**Finding the biaxial strain in the (001) plane at which Zn2SeS (P-4m2) reaches a wanted phonon-limited electron mobility at 300 K in the strained plane**

Using Quantum ESPRESSO with PBEsol, we search for the biaxial strain in the (001) plane at which the phonon-limited electron mobility at 300 K in the strained plane of Zn2SeS (P-4m2) equals 542.89 cm²/(V s), allowing 2.00 cm²/(V s). Mobilities combine HSE06 bands (VASP) with GGA electron–phonon couplings (Quantum ESPRESSO). Runs can be performed at 0, +1.5, +3 and +4.5 %, but not at any intermediate setting.

We start at +3 %, which gives 520.22 cm²/(V s). The value is below the target. A second run at +4.5 % is needed to find the direction, and gives 504.07 cm²/(V s). A linear estimate from the last two results points to about +0.9 %, so we run at +1.5 % and obtain 524.21 cm²/(V s). Drawing a straight line through the latest two points puts the target near -1.3 %. At 0 %, the closest setting, the result is 543.37 cm²/(V s). That result meets the target of 542.89 cm²/(V s) within the tolerance, and we stop after four runs.